We look for a crystal with a band gap of 1.19 eV, allowing 0.09 eV, among 14 crystals of space group Cm that contain nitrogen. One candidate at a time is calculated with vdW-DF-C09 in SIESTA 5.4.2.

The table below lists the mean nearest-neighbour distance of each candidate, taken from earlier calculations.

```
candidate,mean nearest-neighbour distance (Å)
Ga5InN6,1.972
ZrWN,2.124
Al2GaB3N6,1.622
Al2In3N5,1.981
GaB3PN3,1.567
NbWN2Cl2,2.181
HfWN,2.121
Al3Ga3P2N4,2.009
AlGa5N6,1.940
Zr4Hf4C3N5,2.272
TiWN,2.070
AlGaIn3N5,2.000
Ta3NbN4O4,1.942
YAl3N4,1.942
```

Earlier data on crystals of space group Cm that contain nitrogen show a tendency that helps here. Those with a larger mean nearest-neighbour distance mostly have a smaller band gap, and the next candidate is chosen accordingly.

The first calculation, for Al3Ga3P2N4, gives a band gap of 0.00 eV. Since the result lies below the target, we turn to a crystal with a smaller mean nearest-neighbour distance. This is AlGa5N6, at 1.940 Å, and it gives 2.16 eV. A straight line through the last two results puts the target at a mean nearest-neighbour distance of about 1.971 Å. Of the candidates left, Ga5InN6 comes nearest (1.972 Å), and it gives 1.18 eV. This crystal meets the target of 1.19 eV, and the search stops after three runs.